Finding a crystal with the right minimum direct gap among crystals of space group P6_3/mmc

Our question: among 11 crystals of space group P6_3/mmc, which one has a minimum direct gap of 1.4 eV, to within 0.1 eV? Each candidate is calculated separately with PBE in GPAW. The structures used here were relaxed beforehand with PBEsol, another method.

We already have the mean atomic mass for all the candidates, as listed here.

```
candidate,mean atomic mass (u)
YAlSe3,71
YAlO3,33
SrIn2P2,76
NaNbSe2,68
K3Sb,60
SnO2,50
GeO2,35
SiO2,20
KLaO2,53
InAgO2,64
ScBiO3,60
```

Earlier results tell us something helpful about crystals of space group P6_3/mmc: those with a higher mean atomic mass mostly have a smaller minimum direct gap. We let this guide the search.

The first candidate is K3Sb, and its minimum direct gap comes out as 0.5 eV. We are below the target, so we go to SnO2, whose mean atomic mass of 50 u is lower. This gives 1.7 eV. A linear estimate from the last two results suggests a mean atomic mass of about 52 u. Among the crystals still left, KLaO2 is nearest, at 53 u. Its result is 1.4 eV. This crystal matches the target closely enough, and the search is complete.